**Searching crystals of four elements for a target shear modulus**

We search 14 crystals of four elements for one with a shear modulus of 9.89 GPa to within 2.00 GPa, running CHGNet 0.3.0 calculations in the chgnet package one candidate at a time. For each candidate, the volume per atom is known from earlier calculations and appears below.

| candidate | structure | volume per atom (Å³) |
|---|---|---|
| Sr2VAlO6 | Fm-3m | 11.3 |
| CsScMo2O8 | P-3m1 | 21.2 |
| Sr3CoIrO6 | R-3c | 13.9 |
| La2NiSnO6 | P2_1/c | 13.3 |
| MgCdCo4O6 | Cm | 13.0 |
| TiRu2PbO6 | R3 | 12.1 |
| La2AlRuO6 | P4/mmm | 11.9 |
| HfTi2VO8 | Pmmm | 11.1 |
| La2CdNiO6 | R-3 | 12.9 |
| Li2TaNbO6 | R-3 | 11.1 |
| K2NaRhF6 | Fm-3m | 15.4 |
| Na2CoSnO4 | C2/m | 11.8 |
| Na2TaOsO6 | R-3 | 11.9 |
| ReMoN2O2 | Pc | 10.7 |

We let earlier results for crystals of four elements guide the choice. In those, the ones with a larger volume per atom mostly have a lower shear modulus.

1. The first candidate is Sr3CoIrO6, with a shear modulus of 29.97 GPa.
2. Too high. We move to K2NaRhF6, whose volume per atom is larger at 15.4 Å³, and get 14.56 GPa.
3. That is too high, so the next candidate should have a larger volume per atom: CsScMo2O8, with 21.2 Å³. It gives 11.07 GPa.

This is close enough, so the search ends with this crystal after three runs.